The aim is to find, among 15 crystals that contain niobium, a crystal whose formation energy equals −0.3995 eV/atom to within 0.0600 eV/atom. Candidates are evaluated successively by PBEsol calculations with the unnamed code.

The mean atomic mass of each candidate, already known, is listed below.

```
candidate	structure	mean atomic mass (u)
TiTaNbCN2	P1	60
NbBO4	I4_1/amd	28
NbMo	Cmmm	94
Ti2NbC2N	I4mm	38
LiNb2AgN3F3	C2	40
TiTaNb2C4	P4/mmm	58
TiNb2C3	P-3m1	45
Ta5Nb	P2/m	166
TiNbMo	I4mm	79
Nb2Se5	Pmmn	83
TiNb2SiC4	P3m1	39
NbWSi4	F222	65
TaNbW2	Cmm2	160
NbSn2SbO6	Pmm2	55
Zr2NbCN2	I4mm	53
```

Earlier results for crystals that contain niobium show that those with a higher mean atomic mass mostly also have a higher formation energy. This tendency guides the choice of candidates.

We begin with NbSn2SbO6, for which the formation energy comes out as −1.5166 eV/atom. This result is too low, so a crystal with a higher mean atomic mass is chosen next: NbMo, with a mean atomic mass of 94 u. It gives −0.0840 eV/atom. From a straight line through the last two results, a mean atomic mass of about 85 u is expected to meet the target. The remaining candidate nearest to this is Nb2Se5, at 83 u, giving −0.3879 eV/atom. This identifies the crystal sought, and no further candidates need to be examined.